Selecting from crystals that contain tungsten by maximum zone-centre phonon frequency without LO shift

The task: find one of 11 crystals that contain tungsten whose maximum zone-centre phonon frequency without LO shift is 448 cm⁻¹, within 20 cm⁻¹. We calculate candidates one by one with SevenNet-l3i5 in SevenNet 0.13.0.

The mean atomic mass needs no new calculation. The table shows it for each candidate.

| candidate | structure | mean atomic mass (u) |
|---|---|---|
| Hf2TaWO8 | Cmm2 | 70.81 |
| Al8NiCuW2 | P4/mmm | 58.81 |
| Ta2NbWP4 | P3m1 | 95.32 |
| Na2WO4 | spinel | 41.97 |
| TiAl3Ni3W | R3m | 61.09 |
| CoNiW2 | Pmmm | 121.33 |
| TaNbW2Mo2 | Amm2 | 138.91 |
| AlW6Si | Pm-3 | 144.76 |
| W2SiGeO8 | I-4 | 49.70 |
| RuW3CN3 | P3m1 | 88.33 |
| TaNb2W | F-43m | 137.65 |

We draw on earlier results for crystals that contain tungsten. In these, a higher mean atomic mass mostly means a lower maximum zone-centre phonon frequency without LO shift. That steers the choice.

First we calculate W2SiGeO8. We get 773 cm⁻¹. The result lies above the target. The next candidate needs a higher mean atomic mass. We take RuW3CN3 (88.33 u) and get 724 cm⁻¹. Too high. TaNb2W has a higher mean atomic mass, 137.65 u. Its result is 187 cm⁻¹. The last two results give a linear estimate: a mean atomic mass of about 113.68 u. We take CoNiW2, at 121.33 u, as the nearest remaining candidate. It gives 244 cm⁻¹. We need a higher value, so we move to a lower mean atomic mass. Ta2NbWP4 has 95.32 u and gives 436 cm⁻¹. That matches the target of 448 cm⁻¹, and we stop here after five runs.